The task is to find, among 9 crystals that contain vanadium, a crystal whose bulk modulus is 169.36 GPa within 6.00 GPa. I run PET-MAD-S 1.6 in UPET for one candidate after another. Here is the mean nearest-neighbour distance of each candidate, as known from previous calculations.

```
candidate         mean nearest-neighbour distance (Å)
VWSi4 (C2/m)                                   2.5438
V5Sn (Cmmm)                                    2.5500
TaNb2V3N6 (P-6)                                1.9674
Hf2VN3 (P-3m1)                                 2.1804
TiVSi3Ge (C2)                                  2.5129
VMoGe4 (P2_1/m)                                2.5619
ZrTaV4 (F-43m)                                 2.6996
NaLiV2O4 (P-3m1)                               2.0357
Nb2V2CN3 (P3m1)                                2.1248
```

Earlier results for crystals that contain vanadium show that those with a larger mean nearest-neighbour distance mostly have a lower bulk modulus. I use this to choose the next candidate.

I begin the search with ZrTaV4 and obtain 132.11 GPa.

The result is below the target. I therefore choose VWSi4, with a smaller mean nearest-neighbour distance of 2.5438 Å, and get 196.65 GPa.

The last two results, joined by a straight line, point to a mean nearest-neighbour distance of about 2.6097 Å. I pick VMoGe4, the nearest remaining candidate with 2.5619 Å, which gives 150.58 GPa.

I need a higher value, so I go to a crystal with a smaller mean nearest-neighbour distance. For V5Sn, with 2.5500 Å, I get 172.02 GPa.

So this crystal is the one I wanted, and I stop here.